The biaxial strain in the (010) plane at which the strain normal to the plane of ZrTiSi2 (Pmn2_1) reaches 1.84 %, within 0.20 %, is determined from PET-OMat-S calculations performed with UPET. Runs could be performed at -2, -1, +1 and +2 % only.

The first run, at +1 %, gives -0.78 %. Because a crystal that is stretched in a plane usually gets thinner across it and the current value was too low, -2 % was chosen for the next run, giving 1.91 %. The target of 1.84 % is thus met within the tolerance, and no further runs were required.